At which pressure does the mean nearest-neighbour distance of Mg2SiO4 (I4/mmm) come to 1.807 Å, within 0.001 Å? This is answered by PBE calculations carried out in VASP. The settings available for runs are limited to 0, 2.5, 5 and 10 GPa.

A first run is made at 10 GPa, giving 1.795 Å. It is known that pressure usually brings the atoms closer together. With the current value too low, 2.5 GPa was therefore chosen next, and 1.814 Å was obtained. Linear estimation from the last two runs gives about 5.3 GPa. The run is made at 5 GPa, the closest available, with the result 1.807 Å. This is within the tolerance, and the search ends.